**Finding the pressure that gives Cu2O (Pn-3m) the wanted mean nearest-neighbour distance**

For Cu2O (Pn-3m), I'm looking for the pressure that gives a mean nearest-neighbour distance of 1.8395 Å ± 0.0040 Å, using r2SCAN in GPAW. Calculations were possible at 0, 4, 8 and 16 GPa, and at no other settings.

First run at 0 GPa: 1.8463 Å. Pressure usually brings the atoms closer together. Given that the value is too high, 8 GPa is the sensible next setting, and it gives 1.8130 Å. Target is somewhere between 0 GPa and 8 GPa. Next run at 4 GPa: 1.8286 Å. This search ends without a match. The target, 1.8395 Å, falls between the results for the neighbouring settings 0 GPa and 4 GPa, and neither is close enough. 0 GPa comes nearest, with 1.8463 Å. A linear estimate puts the target at roughly 1.5 GPa.